**Locating the pressure at which Si2GeO6 (C222) attains a given minimum direct gap**

Calculations with PW91 in SIESTA 5.4.2 are used to locate the pressure at which the minimum direct gap of Si2GeO6 (C222) reaches 4.96 eV to within 0.01 eV. The geometries were taken from a preceding relaxation with PBEsol. Runs are limited to 0, 3, 6 and 12 GPa, and no intermediate settings are available.

The initial calculation at 0 GPa yields 4.66 eV. A value that is too low at the outermost setting leaves only one direction for the search. The next run therefore used 3 GPa, and the value obtained was 4.82 eV. From the last two runs, a linear estimate puts the target at roughly 5.6 GPa. The run at 6 GPa, the nearest available setting, gives 4.93 eV. This step went the right way without reaching the target. Continuing in the same direction to 12 GPa gives 4.96 eV. This lies within the tolerance, and the search is complete after four runs in total.

The runs described above are listed in the table below in the order in which they were carried out.

| pressure (GPa) | minimum direct gap (eV) |
|---|---|
| 0 | 4.66 |
| 3 | 4.82 |
| 6 | 4.93 |
| 12 | 4.96 |